Our task is to find, among 10 crystals of space group P-6m2 that contain tungsten, a crystal whose bulk modulus equals 304 GPa within 9 GPa. Calculations with MACE-MPA-0 in MACE 0.3.16 are carried out for one candidate at a time.

For each candidate, the formation energy has already been calculated. The table gives these values.

```
candidate  formation energy (eV/atom)
TiAl2W3C2                      -0.245
Ni4WMo3                         0.148
W2Mo3N5                        -0.347
CoRu2W                          0.124
Co6WMo                         -0.063
Ni6WMo                         -0.056
ZrW4C5                         -0.120
W4MoN5                         -0.294
NbCo6W                         -0.103
WMo7N8                         -0.386
```

For crystals of space group P-6m2 that contain tungsten, earlier results indicate that the bulk modulus is mostly lower where the formation energy is higher. The choice of candidate is guided accordingly.

1. For Ni4WMo3, the first candidate, the bulk modulus is found to be 272 GPa.
2. Too low a value calls for a lower formation energy. The next candidate is CoRu2W, at 0.124 eV/atom, and it yields 300 GPa.

The value is within the tolerance of the target, and this crystal is the one sought.